**K2Se (antifluorite): band gap controlled by pressure**

This entry determines the pressure at which the band gap of K2Se (antifluorite) reaches 4.02 eV, within 0.02 eV, using G0W0@PBE calculations in VASP. All structures were first relaxed with PBEsol. Calculations are available only at the following settings: 0, 1, 2 and 3 GPa.

The search begins at 0 GPa, with a result of 3.80 eV. Too low a value at the very first setting, which lies at one end of the range, leaves settings on one side only. Of these, 1 GPa is tried next and gives 3.93 eV.

On a straight line through the previous two results the target falls at about 1.7 GPa. Running at 2 GPa, the nearest setting, gives 4.03 eV. With that, the result lies within the tolerance, and the search stops after three runs.